The aim is to find the pressure for which SiGe5N8 (Pm) has a lattice parameter b of 2.99 Å, with a tolerance of 0.01 Å. Each run is a calculation with PBE in CP2K. Results can be looked up for the settings 0, 5, 10 and 20 GPa, but not for any intermediate setting.

We start at 5 GPa, which gives 3.06 Å. We know that pressure usually shortens the lattice parameters. With the value too high, the next run uses 20 GPa and gives 2.99 Å. That is close enough to the target of 2.99 Å, and the search ends after two runs.